### Selection of a crystal by maximum zone-centre phonon frequency without LO shift among crystals that contain zirconium

The task is to find which of 8 crystals that contain zirconium has a maximum zone-centre phonon frequency without LO shift of 211 cm⁻¹, within 4 cm⁻¹. The maximum zone-centre phonon frequency without LO shift is calculated for one candidate at a time with rev-vdW-DF2 in VASP. Values of bulk modulus for each candidate, from earlier calculations, are listed below.

| candidate | structure | bulk modulus (GPa) |
|---|---|---|
| ZrPtSe2S2 | Pm | 37 |
| ZrSiC2 | P-6m2 | 143 |
| ZrSO | P3m1 | 63 |
| ZrSeS | P-3m1 | 35 |
| ZrSeS | P3m1 | 35 |
| ZrPbBr6 | P312 | 11 |
| Zr2TiVS8 | P-3m1 | 40 |
| ZrSnSe2S2 | Pm | 31 |

Earlier results for crystals that contain zirconium show that those with a higher bulk modulus mostly have a higher maximum zone-centre phonon frequency without LO shift. This guides the choice of candidates.

For ZrSO, the first candidate, the calculated maximum zone-centre phonon frequency without LO shift is 412 cm⁻¹.

Above target. Next is ZrPbBr6, with a lower bulk modulus (11 GPa). Result: 209 cm⁻¹.

With this result the target of 211 cm⁻¹ is met. This is the crystal sought.